For CrCl2 (Pnn2), the aim is to find the biaxial strain in the (001) plane at which the band gap becomes 0.584 eV, within 0.010 eV. This was done with PBEsol, using GPAW 26.7.0. Keep in mind that we can run it at -2.4, -1.6, -0.8 and 0 %, and at no other setting.

At 0 %, the first calculation gave 0.762 eV. The first run was at one end of the available settings, and its result came out too high. That leaves only the settings on one side, so the next run used -0.8 %, which gives 0.698 eV.

A straight line through the last two runs reaches the target at about -2.22 %. The nearest setting available is -2.4 %, which gave 0.554 eV. The results at -2.4 % and -0.8 % bracket the target, so the next run was at -1.6 %. It gave 0.627 eV. -2.4 % and -1.6 % are neighbouring settings, and the target of 0.584 eV lies between their results, but neither comes within the tolerance. The closer of the two is -2.4 %, at 0.554 eV. A straight line between the two results would reach 0.584 eV at about -2.07 %.

I have collected all of these runs in the table below, kept in the order in which they were made.

```
strain (%)  band gap (eV)
0                   0.762
-0.8                0.698
-2.4                0.554
-1.6                0.627
```